## Screening crystals that contain titanium by maximum zone-centre phonon frequency without LO shift

I have 11 crystals that contain titanium to choose from and want one with a maximum zone-centre phonon frequency without LO shift of 224.99 cm⁻¹, within 20.00 cm⁻¹. The maximum zone-centre phonon frequency without LO shift is calculated with r2SCAN in the unnamed code, candidate by candidate.

Earlier calculations give the volume per atom of each candidate, listed in the table below.

| candidate | volume per atom (Å³) |
|---|---|
| TiTa2Al (P4/mmm) | 16.941 |
| TiTaAlRh (P4mm) | 15.772 |
| HfTiO4 (I4_1md) | 11.479 |
| TiTaCu2 (Pmmm) | 14.392 |
| Ti3Ir (Pm-3n) | 15.582 |
| TiTaNb2 (P4mm) | 17.758 |
| TiTaRuW (F-43m) | 15.547 |
| TiZn3 (Cu3Au type) | 14.582 |
| Ba2HfTiSe6 (Fm-3m) | 27.129 |
| Sc2TiSnO7 (Cm) | 13.752 |
| TiRu2Ge (P4/mmm) | 13.960 |

Earlier results on crystals that contain titanium link a larger volume per atom to a lower maximum zone-centre phonon frequency without LO shift in most cases, and I rely on that when picking candidates.

First I calculate TiTa2Al, which gives 299.23 cm⁻¹.

Too high, so the next candidate should have a larger volume per atom. I pick TiTaNb2, with 17.758 Å³, which gives 226.76 cm⁻¹.

So this is the crystal the search was after, and I stop here.